I wanted to find the strain along [11-20] under uniaxial stress at which WSeS (P-6m2) has a mean nearest-neighbour distance of 2.4550 Å, give or take 0.0006 Å, and used PBE+D3(BJ) in VASP 6.6.1 to get there. The only settings I can do runs at are -2.25, -1.5, -0.75 and 0 %.

At -0.75 % the first calculation gives 2.4587 Å. At this point the value is too high. Since stretching a crystal usually moves its atoms apart, I moved to -1.5 %, which gave 2.4550 Å. That meets the target: at -1.5 % I get 2.4550 Å, after two runs in total.